Which of 14 crystals of space group Fm-3m that contain oxygen has a maximum zone-centre phonon frequency without LO shift of 800.6 cm⁻¹, within 6.0 cm⁻¹? Candidates are calculated one after another with SevenNet-0 in SevenNet.

Below, the bulk modulus of each candidate is given as found in earlier calculations.

| candidate | bulk modulus (GPa) |
|---|---|
| Ba2TiRuO6 | 151 |
| TiSnPb2O6 | 165 |
| Ba2LaPO6 | 141 |
| La2ScAlO6 | 171 |
| TaAlPb2O6 | 175 |
| Ba2NbAlO6 | 153 |
| Ba2ZrTaO6 | 151 |
| SrHf2PbO6 | 167 |
| Ca2TiMnO6 | 148 |
| BaSrHf2O6 | 165 |
| Sr2TiPbO6 | 127 |
| Ba2LiRuO6 | 86 |
| Sr2CuAsO6 | 119 |
| NbVAg2O6 | 181 |

For crystals of space group Fm-3m that contain oxygen, earlier results show that the maximum zone-centre phonon frequency without LO shift is mostly higher where the bulk modulus is higher. This rule guides which candidate comes next. For Ba2LaPO6, the first candidate, the calculation gives 738.4 cm⁻¹. The value is below the target. A candidate with a higher bulk modulus, TiSnPb2O6 at 165 GPa, gives 765.8 cm⁻¹. Since the result falls short of the target, NbVAg2O6 follows, its bulk modulus being higher at 181 GPa. The result is 796.6 cm⁻¹. Here the crystal that was looked for is found, and no further candidates are needed.